Among 15 crystals of three elements, we look for a shear modulus of 31.06 GPa. Anything within 2.00 GPa will do. The shear modulus comes from PBEsol calculations in VASP, done for one candidate after another. The table below lists the mean nearest-neighbour distance for each candidate. These values come from earlier calculations.

| candidate | structure | mean nearest-neighbour distance (Å) |
|---|---|---|
| Cd4TeSe3 | Cm | 2.6604 |
| Al5BiP4 | I-4 | 2.4043 |
| CaCdAu2 | Heusler | 2.9779 |
| AlPS4 | I-4 | 2.0915 |
| LaPb3Te4 | Pm-3m | 3.2328 |
| Ca2AsH | P4/mmm | 2.5254 |
| InCuSe2 | I-42d | 2.4518 |
| K3Cu3As2 | R-3m | 2.7365 |
| VNiP | half-Heusler | 2.3295 |
| HgAs2O6 | P-31m | 1.9106 |
| MgZn3S4 | P3m1 | 2.3342 |
| TiTaW2 | Pmmm | 2.7437 |
| LiScO2 | Pnma | 1.9963 |
| TiNb2N3 | I4/mmm | 2.1312 |
| MgCdO2 | I-42d | 2.0303 |

For crystals of three elements, past results show a trend. When the mean nearest-neighbour distance is larger, the shear modulus is mostly lower. We let this guide the search. First up: AlPS4. We get a shear modulus of 16.39 GPa. To bring the value up, the next candidate has a smaller mean nearest-neighbour distance: HgAs2O6 (1.9106 Å). The result is 42.10 GPa. Draw a straight line through the last two results. It puts the target at a mean nearest-neighbour distance of about 1.9883 Å. Of the candidates left, LiScO2 comes nearest, at 1.9963 Å. It gives 45.53 GPa. Against expectation, LiScO2 moved us away from the target. The mean nearest-neighbour distance does not settle everything. We continue the search. Since the value exceeds the target, the next candidate should have a larger mean nearest-neighbour distance. This is MgCdO2, at 2.0303 Å, which yields 30.34 GPa. That is our crystal. In total we made four runs.